Here we look for a crystal with a band gap of 2.013 eV, within 0.080 eV, among 9 films that contain cadmium. One candidate at a time is calculated with PBE using GPAW.

From earlier calculations we already know the mean nearest-neighbour distance of each candidate. The table lists them.

```
candidate          crystal structure                     film  mean nearest-neighbour distance (Å)
ZrCdCu2(110)                 Heusler                    6.8 Å                                2.734
Mn2Cd3(001)                        –  11 Å, Mn at the surface                                2.899
InCd(010)                       Cmmm                   18.9 Å                                3.220
CdSnS3(11-20)                    R-3                   13.2 Å                                2.503
CdCu2Sn(11-20)                 P-6m2                    6.3 Å                                2.577
Zn2CdSe2S(010)                    Cm                    6.1 Å                                2.393
Be2Cd2TeS3(11-20)               P3m1                    3.9 Å                                2.230
CdAu3(111)                Cu3Au type                    4.9 Å                                2.958
Cd7Se2S5(110)                      –  15 Å, Se at the surface                                2.545
```

For films that contain cadmium, earlier results show a common pattern: when the mean nearest-neighbour distance is larger, the band gap is mostly smaller. Let's use that to pick candidates.

The first candidate is CdCu2Sn(11-20), and its band gap comes out as 0.000 eV. This is too low, so a crystal with a smaller mean nearest-neighbour distance is taken next: Be2Cd2TeS3(11-20), with 2.230 Å. It gives 2.743 eV. Using a straight line through the two latest results, the estimate is a mean nearest-neighbour distance of about 2.322 Å. Of the candidates left, Zn2CdSe2S(010) (2.393 Å) is closest, and its result is 1.821 eV. After three runs, it is time to take stock. The rule behind the search, together with the results we have, places the wanted mean nearest-neighbour distance between 2.230 Å and 2.393 Å. No candidate that is still untried lies in that range. Of everything computed, Zn2CdSe2S(010) came nearest, at 1.821 eV.